**Target density of Si7Ge3C4 (Imm2): search over biaxial strain in the (001) plane**

At which biaxial strain in the (001) plane does the density of Si7Ge3C4 (Imm2) reach 3.97 g/cm³, within 0.01 g/cm³? Calculations with MACE-MPA-0 in MACE answer this. Runs are possible only at the following settings: -3.6, -2.4, -1.2 and 0 %.

The first run, at 0 %, gives 3.89 g/cm³. So far the result is too low, and because stretching a crystal usually lowers its density, the search moves to −2.4 %: 3.98 g/cm³. The result is within the tolerance, and the search stops.